Looking through crystals that contain oxygen for the target density

Goal: find which of 12 crystals that contain oxygen has a density of 3.50 g/cm³, within 0.20 g/cm³. We calculate the density one candidate at a time with PBE+U in SIESTA.

The mean atomic mass is already known for every candidate:

| candidate | structure | mean atomic mass (u) |
|---|---|---|
| ZrTi3O8 | P3m1 | 30.2 |
| CuSeO4 | Cmcm | 34.4 |
| Sr2HfTiO6 | P4/mmm | 49.8 |
| Hf2TiPb3O9 | P3m1 | 78.0 |
| Mg2TiO4 | spinel | 22.9 |
| Sr2HfSnO6 | I4/m | 56.8 |
| NiO | R-3m | 37.3 |
| TiSnO3 | cubic perovskite | 42.9 |
| TiRuO3 | R-3 | 39.4 |
| ZrTiPb2O6 | Amm2 | 64.9 |
| ZrTi3S5O3 | Amm2 | 36.9 |
| TiO2 | Pbcn | 26.6 |

The choice follows a trend from earlier results: in crystals that contain oxygen, the mean atomic mass and density mostly rise together, so a higher mean atomic mass points to a higher density.

We begin the search at Hf2TiPb3O9, which yields 9.22 g/cm³. We need a lower value and turn to CuSeO4, with a lower mean atomic mass of 34.4 u. It returns 4.53 g/cm³. We fit a straight line to the last two results and find a mean atomic mass of about 24.8 u. Among the rest, TiO2 (26.6 u) is nearest. It gives 4.14 g/cm³. Above target, so a lower mean atomic mass is next: Mg2TiO4 (22.9 u) gives 3.43 g/cm³. That matches 3.50 g/cm³, and the search ends with this crystal after four runs.